The task is to find the biaxial strain in the (100) plane at which Ga2O3 (C2/m) has a minimum direct gap of 2.357 eV. A result within 0.010 eV counts. We use TM in VASP. The crystal structures were relaxed beforehand, with r2SCAN. Keep in mind that we cannot pick any setting we like. Runs exist for -2.4, -1.2, 0, +1.2 and +2.4 % and nothing else.

The first run is at 0 %. It gives 2.470 eV.

We are too high, and one point says nothing about the slope. Next we run at +2.4 %, and get 2.358 eV.

This is close enough to the target of 2.357 eV. We stop here.